At which strain along [111] under uniaxial stress does the band gap of Ba2ZrPbO6 (Fm-3m) come to 4.563 eV, within 0.005 eV? We answer this with PBEsol0 calculations in VASP. The crystal structures were relaxed beforehand with r2SCAN. Only the settings -1, -0.5, 0, +0.5 and +1 % are available for runs.

At 0 %, the first run gives 4.546 eV. The value is too low, but a single run cannot tell which way to move. At +0.5 % we get 4.516 eV. A straight line through the last two results meets the target at about −0.28 %, so we run at the nearest available setting, −0.5 %, and get 4.566 eV. This is within tolerance of the target, so the search ends.